Finding the pressure at which NaAgS (Pnma) reaches a set density

For NaAgS (Pnma), find the pressure at which the density comes to 3.7 g/cm³ within 0.1 g/cm³. Each run is a calculation with PBE in VASP. Runs can be done only at 0, 2, 4 and 8 GPa.

At 2 GPa, the first run gives 4.8 g/cm³.

Known from physics: pressure raises the density. With the current value too high, the search moves to 0 GPa and obtains 3.7 g/cm³.

Here the result meets the target of 3.7 g/cm³ within the tolerance, and the search is finished.